### Adjustment of pressure to reach the required density of NaN3 (R-3m)

At which pressure does the density of NaN3 (R-3m) come to 2.247 g/cm³, within 0.030 g/cm³? PBEsol calculations in VASP were used to find out. Only the settings 0, 2.5, 5, 7.5 and 10 GPa were available for runs.

Run one was done at 0 GPa and gave 1.853 g/cm³.

The last result was too low. The next setting, 5 GPa, was chosen on the side indicated by the fact that pressure raises the density. It gave 2.152 g/cm³.

The last two runs, joined by a straight line, indicated about 6.6 GPa. At 7.5 GPa, the closest available, the result was 2.261 g/cm³.

This satisfied the target value, 2.247 g/cm³, within the tolerance. The search was stopped after three runs.